Among 15 crystals of three elements, we look for a mean nearest-neighbour distance of 2.54 Å, with a tolerance of 0.04 Å. The mean nearest-neighbour distance is calculated with PBE in CP2K 2026.2, one crystal after another. The mean atomic mass is already known for every candidate and is listed below.

\begin{tabular}{lrr}
\hline
candidate & structure & mean atomic mass (u) \\
\hline
Hg2SeS & P3m1 & 128.1 \\
Y4As2Te3 & P-6m2 & 98.7 \\
HfNiSn & half-Heusler & 118.6 \\
NbMo3N4 & P-3m1 & 54.6 \\
Cd3Te2S & I-4m2 & 104.1 \\
NbMoN2 & Pmm2 & 54.2 \\
LuClO & P4/nmm & 75.5 \\
TiNiSi4 & R-3m & 36.5 \\
Al2CuRh & P4/mmm & 55.1 \\
HfSiO4 & P6\_3mc & 45.1 \\
MnNiSb & half-Heusler & 78.5 \\
Ti3MoSi4 & Pm & 44.0 \\
TaNbP2 & Fmm2 & 84.0 \\
Al2GaN3 & P6\_3mc & 27.6 \\
In4Sb3As & P3m1 & 112.4 \\
\hline
\end{tabular}

Among crystals of three elements, a higher mean atomic mass has in earlier results mostly gone with a larger mean nearest-neighbour distance, and we use this to pick the next candidate. The first candidate is Al2GaN3, and its mean nearest-neighbour distance comes out as 1.92 Å. The result is below the target. Next is TaNbP2, with a higher mean atomic mass of 84.0 u, which gives 2.54 Å. This is the crystal we were after, which ends the search after two runs.